At which biaxial strain in the (001) plane does the volume per atom of Ru5Mo3 (Pmm2) reach 14.6 Å³, within 0.1 Å³? Calculations with r2SCAN in VASP 6.6.1 answer this. The available settings are limited to -3, -1.5, 0, +1.5 and +3 %.

At +3 %, the first calculation gives 14.8 Å³.

So far the value is too high. It is known that stretching a crystal usually gives it more volume. This points to +1.5 % as the next setting. The result is 14.6 Å³. This meets the target of 14.6 Å³. The search took two runs.